Locating a target band gap among crystals of four elements

Which of 14 crystals of four elements has a band gap of 0.428 eV, within 0.100 eV? The band gap is calculated with LDA in CP2K 2026.2 for one candidate at a time.

Previous calculations provide the formation energy for all candidates.

| candidate | structure | formation energy (eV/atom) |
|---|---|---|
| ScAl2GaN4 | P3m1 | -1.541 |
| Cu4HgSe2S3 | Cm | -0.224 |
| AlGa3In2P6 | C2 | -0.381 |
| CdSnTeSe | Pm | -0.317 |
| Mg2ZnCdO4 | P3m1 | -2.024 |
| AlGa2InO6 | R3 | -2.324 |
| AlGaIn2N4 | P-4m2 | -0.688 |
| ScGeBiTe4 | I-4m2 | -0.395 |
| LaFeAsSe | P4/nmm | -0.933 |
| AlGaBN3 | P3m1 | -1.078 |
| Zn5CdS3O3 | P3m1 | -1.102 |
| Al3GaSb2As2 | Pm | -0.288 |
| Al2InAs2P | I-4m2 | -0.419 |
| ZrTi2Pb3O9 | Pm | -2.629 |

Among crystals of four elements, a higher formation energy has mostly gone together with a smaller band gap in earlier results, and the choice of candidates follows this trend.

The search starts with ScAl2GaN4, which gives 2.899 eV. To bring the value down, a crystal with a higher formation energy is needed. Al3GaSb2As2, with -0.288 eV/atom, gives 0.378 eV. The value matches 0.428 eV within the tolerance, so this is the crystal sought.